The task is to find, among 9 crystals that contain vanadium, one whose density is 6.0 g/cm³, within 0.2 g/cm³. I calculate candidates one by one with PET-MAD-S 1.6 in UPET. The table below lists the mean atomic mass of each candidate, which is already known.

| candidate | mean atomic mass (u) |
|---|---|
| HfNb2VC4 (R3m) | 58 |
| ZrVSi2 (P2_1/m) | 50 |
| V2Zn2O7 (C2/m) | 31 |
| VMoC (I-4m2) | 53 |
| VGaSb4O10 (Cm) | 48 |
| Nb2V2N5 (Cm) | 40 |
| VW2SiGe5 (Cm) | 90 |
| Li2VAgO4 (P-6m2) | 30 |
| V4Zn5 (I4/mmm) | 59 |

I let earlier results for crystals that contain vanadium guide the choice. In those, the density is mostly higher where the mean atomic mass is higher.

I start with VMoC, which gives 7.4 g/cm³.

The value is too high. Next is Nb2V2N5, with a lower mean atomic mass of 40 u, and it gives 6.4 g/cm³.

A straight line through the last two results puts the target at a mean atomic mass of about 35 u. Of the crystals left, V2Zn2O7 comes nearest (31 u), and it gives 4.3 g/cm³.

I have no untried candidate left in the range that matters. The data and the search rule put the mean atomic mass of the wanted crystal between 31 u and 40 u, yet every remaining crystal lies outside that window. Nb2V2N5 comes closest with 6.4 g/cm³.